Out of 9 crystals that contain phosphorus, the goal is one with a band gap of 1.617 eV, within 0.080 eV. Candidates are calculated one after another with GLLB-SC in GPAW 26.7.0. The crystal structures were relaxed beforehand with r2SCAN, not with the method used for these values. The mean atomic mass is already known for every candidate, as listed below.

```
candidate        mean atomic mass (u)
Al4SbAs2P (I-4)                  51.3
B3As2P (Imm2)                    35.5
AlInP2 (Pmn2_1)                  50.9
Sr3P4 (Fdd2)                     55.3
AlPO4 (P3_121)                   20.3
Ga3As2P (Cc)                     65.0
InP (wurtzite)                   72.9
SrCdPF (P4/nmm)                  62.5
B6P (R-3m)                       13.7
```

Among crystals that contain phosphorus, a higher mean atomic mass has mostly gone together with a smaller band gap in earlier results, and we can use that to pick candidates.

1. The calculation for SrCdPF, the first candidate, gives 2.603 eV.
2. The result is above the target, so I moved to a crystal with a higher mean atomic mass, namely InP (72.9 u). That gives 1.450 eV.
3. A linear estimate from the last two results suggests a mean atomic mass of about 71.4 u. Among those left, Ga3As2P is closest with 65.0 u. Its result is 1.613 eV.

So this crystal is the one, found after three runs.